Finding the strain along [0001] under uniaxial stress that gives TaNbWC3 (P3m1) its desired density

At which strain along [0001] under uniaxial stress does the density of TaNbWC3 (P3m1) reach 12.88 g/cm³, within 0.01 g/cm³? Calculations with PBEsol in GPAW 26.7.0 are used to answer this question. Within this study, a crystal can be computed at -2.25, -1.5, -0.75 and 0 % only.

At -0.75 %, the starting point, the calculation returns 12.80 g/cm³. It is well established that stretching a crystal usually lowers its density. As the current result was too low, the setting -1.5 % was the sensible next choice, and it returned 12.84 g/cm³. The two latest results, joined by a straight line, suggest about -2.25 %. At -2.25 %, the closest available value, the calculation gives 12.88 g/cm³. With this result inside the tolerance, the search is complete after three runs.